Using rev-vdW-DF2 in Quantum ESPRESSO, calculate the change in volume per atom of 8 chlorine-doped crystals that contain sulfur one by one until one comes to 1.50 % within 0.07 %.

Table of distances to the site's neighbours for the candidates, taken from earlier calculations:

```
candidate  crystal structure                      defect  mean distance to neighbours (Å)
Nb2CS2                  R-3m  Cl-doped, cell of 35 atoms                            2.606
WMoTe3S                 P3m1  Cl-doped, cell of 24 atoms                            2.571
TiMoTe2S2               P3m1  Cl-doped, cell of 24 atoms                            2.535
Mo2SeS3                 P3m1  Cl-doped, cell of 24 atoms                            2.500
WMo3Te6S2              P-6m2  Cl-doped, cell of 36 atoms                            2.589
WMoTe2SeS               P3m1  Cl-doped, cell of 24 atoms                            2.505
Mo4Se7S                   Pm  Cl-doped, cell of 24 atoms                            2.527
GeSb2Te3S                R3m  Cl-doped, cell of 28 atoms                            3.016
```

Guide for the search: among chlorine-doped crystals that contain sulfur, the distance to the site's neighbours and the change in volume per atom have mostly risen together in earlier results, a larger distance to the site's neighbours going with a larger change in volume per atom.

For Cl-doped WMoTe3S, taken first, the calculated change in volume per atom is 0.57 %. That is below the target. Moved to a larger distance to the site's neighbours with Cl-doped Nb2CS2, at 2.606 Å. Result: 0.56 %. The result for Cl-doped Nb2CS2 moved away from the target, against the rule of thumb, so distance to the site's neighbours is not all that counts. Carrying on. Since the last result is too low, tried Cl-doped GeSb2Te3S (a larger distance to the site's neighbours, 3.016 Å) and got 1.53 %. This crystal meets the target of 1.50 %. Search ended after three runs.